In this example we search 15 crystals that contain arsenic for a volume per atom of 33.275 Å³, allowing 0.700 Å³, and we calculate the volume per atom of one candidate at a time with PET-OMat-S in UPET 0.3.1. For each candidate the mean atomic mass is already known, as the following table shows.

| candidate | structure | mean atomic mass (u) |
|---|---|---|
| AlGaCo2Cu2As2 | Pm | 61 |
| Al3Ga3BiAs5 | P3m1 | 73 |
| Ga3AlAs4 | P-4m2 | 67 |
| GaIn2AsP2 | Cm | 73 |
| NaAs | P4/mmm | 49 |
| AlIn3Bi2As2 | Cm | 117 |
| Al4As3P | Pmm2 | 45 |
| Ga6AsP5 | P3m1 | 54 |
| BAs | NiAs type | 43 |
| Zn2Sn2As3P | C2 | 78 |
| Al3Ga4As7 | R3m | 63 |
| Cu2As | P4/nmm | 67 |
| HfNi4As2 | P4_2/mnm | 80 |
| CaLiAs | P-62m | 41 |
| AlGa6In5Sb9As3 | Cm | 98 |

Our choice is guided by earlier results for crystals that contain arsenic, in which a higher mean atomic mass mostly went along with a larger volume per atom.

We start with Al4As3P, whose volume per atom comes out as 22.836 Å³. To raise the result, a candidate with a higher mean atomic mass is selected: Zn2Sn2As3P (78 u), giving 25.514 Å³. Since the value is too low, the search turns to a higher mean atomic mass, choosing AlGa6In5Sb9As3 (98 u). It gives 30.987 Å³. As the last result is too low, we pick AlIn3Bi2As2, whose mean atomic mass of 117 u is higher, and find 32.851 Å³. This crystal thus meets the target of 33.275 Å³ within the tolerance, and the search is complete after four runs.